**Finding the strain along [001] under uniaxial stress that gives ZrSiO4 (I4_1/amd) the wanted volume per atom**

To find at which strain along [001] under uniaxial stress the volume per atom of ZrSiO4 (I4_1/amd) comes to 10.859 Å³, within 0.004 Å³, we ran calculations with HSE06 in the unnamed plane-wave code. The available settings are limited to -2.25, -1.5, -0.75 and 0 %, and no runs are possible between or beyond them.

The first run, at −2.25 %, gives 10.797 Å³.

With the result too low, the choice of the next setting follows from the fact that stretching a crystal usually gives it more volume. Running −0.75 % gives 10.856 Å³.

This is within the tolerance, so the search ends here after two runs.